To find which of 16 crystals that contain selenium has a band gap of 1.69 eV within 0.07 eV, I calculated the candidates one by one with PBE+D3(BJ) in CP2K 2026.2. I took the geometries from a prior relaxation with PBEsol.

Each candidate's mean atomic mass is known in advance, as shown in the table below.

```json
[
  {"candidate": "MgZn3SeS3", "structure": "R3m", "mean atomic mass (u)": 49.4},
  {"candidate": "Cd2SeS", "structure": "R-3m", "mean atomic mass (u)": 84.0},
  {"candidate": "Hg3Pb3Te4Se2", "structure": "P3m1", "mean atomic mass (u)": 157.6},
  {"candidate": "AlInAg2Se4", "structure": "I-42m", "mean atomic mass (u)": 84.2},
  {"candidate": "InCuSeS", "structure": "R3m", "mean atomic mass (u)": 72.3},
  {"candidate": "InAuSeS", "structure": "R3m", "mean atomic mass (u)": 105.7},
  {"candidate": "InAgSeS", "structure": "R3m", "mean atomic mass (u)": 83.4},
  {"candidate": "NaLiSe2", "structure": "P6_3/mmc", "mean atomic mass (u)": 47.0},
  {"candidate": "Zn3TeSeS", "structure": "P3m1", "mean atomic mass (u)": 72.5},
  {"candidate": "ZnSe", "structure": "wurtzite", "mean atomic mass (u)": 72.2},
  {"candidate": "Mg3Se2S", "structure": "Cmc2_1", "mean atomic mass (u)": 43.8},
  {"candidate": "ZnCuSe2", "structure": "R3m", "mean atomic mass (u)": 71.7},
  {"candidate": "Zn6TeSe3S2", "structure": "P2", "mean atomic mass (u)": 68.4},
  {"candidate": "Zn2CdTeSe2", "structure": "P3m1", "mean atomic mass (u)": 88.1},
  {"candidate": "AlCuSe2", "structure": "I-42d", "mean atomic mass (u)": 62.1},
  {"candidate": "Zn2Cd4Se3S3", "structure": "Pm", "mean atomic mass (u)": 76.1}
]
```

Earlier results for crystals that contain selenium show that those with a higher mean atomic mass mostly have a smaller band gap. I used this to guide the choice of the next candidate.

For the first candidate, Cd2SeS, the calculation gives 0.00 eV. To raise the result, I turned to Mg3Se2S, which has a lower mean atomic mass of 43.8 u. Its result is 2.69 eV. From a linear estimate based on the last two results, the target corresponds to a mean atomic mass near 58.7 u. The closest remaining candidate is AlCuSe2, with 62.1 u. Its result is 0.93 eV. A straight line through the last two results puts the target at a mean atomic mass of about 54.2 u. Of the remaining candidates, MgZn3SeS3 comes nearest (49.4 u), and it gives 1.67 eV. With this result, the crystal meets the target value 1.69 eV, and no further candidates were needed.